Calculations with PBEsol in VASP were used to find the biaxial strain in the (001) plane that brought the density of Zr5HfN6 (Cm) to 8.75 g/cm³, within 0.01 g/cm³. Settings available for the runs: -2.4, -1.6, -0.8 and 0 %. Nothing in between could be run.

Started at 0 %. Result: 8.48 g/cm³.

The value so far was too low. Since stretching a crystal usually lowers its density, the next run used −0.8 %, on the side this pointed to, and gave 8.57 g/cm³.

Fitting a straight line to the last two runs gave about −2.40 %. The closest setting on hand, −2.4 %, was run next and gave 8.75 g/cm³.

This result was close enough to the target of 8.75 g/cm³, within the tolerance, and the search was finished.

All runs described above are listed below in the order they were made.

| strain (%) | density (g/cm³) |
|---|---|
| 0 | 8.48 |
| −0.8 | 8.57 |
| −2.4 | 8.75 |